Among 9 crystals that contain zinc, we look for one with a band gap of 0.24 eV, to within 0.06 eV. Each candidate is calculated in turn, with PBEsol+U in VASP. Before these calculations, the crystal structures were relaxed with a different method, r2SCAN.

For each candidate we already know the mean atomic mass, shown in the table below.

\begin{tabular}{lrr}
\hline
candidate & structure & mean atomic mass (u) \\
\hline
MgZnSeS & P3m1 & 50 \\
CdZnS2 & Pmn2\_1 & 60 \\
Zn2CdSe2S & P3m1 & 72 \\
ZnCu2GeSe4 & Aem2 & 73 \\
ZnAl2O4 & spinel & 26 \\
Zn2SeS & R3m & 60 \\
Zn6WMoN8 & Pm & 49 \\
ZnGa2O4 & spinel & 38 \\
ZnO & R3m & 41 \\
\hline
\end{tabular}

For crystals that contain zinc, earlier results suggest a simple rule: a higher mean atomic mass mostly means a smaller band gap. We follow it here.

Starting with ZnGa2O4, we get 2.73 eV.

The value is too high. Going to a higher mean atomic mass, the next candidate is Zn2CdSe2S at 72 u, giving 1.22 eV.

Since the result is above the target, we pick ZnCu2GeSe4, with a higher mean atomic mass of 73 u. Result: 0.22 eV.

This is the crystal we were looking for, found after three runs.